**Finding the biaxial strain in the (10-10) plane that gives MgZnO2 (P3m1) a chosen minimum direct gap**

Problem: find the biaxial strain in the (10-10) plane for which the calculated minimum direct gap of MgZnO2 (P3m1) lies within 0.01 eV of 4.96 eV. Method: PBE0@PBE, in GPAW. Before these calculations, the structures were relaxed with a different method, r2SCAN. Only the following settings are available for runs: -3, -2, -1 and 0 %.

We begin at 0 % and obtain 4.88 eV. An initial calculation at the limit of the range gave a value below the target. Only settings in one direction are therefore left, and -2 % follows with 5.04 eV. Drawing a straight line through the last two results, we expect the target near -1.0 %. We run at -1 %, the closest setting available, and obtain 4.96 eV. Since this is within the tolerance, the search is finished after three runs.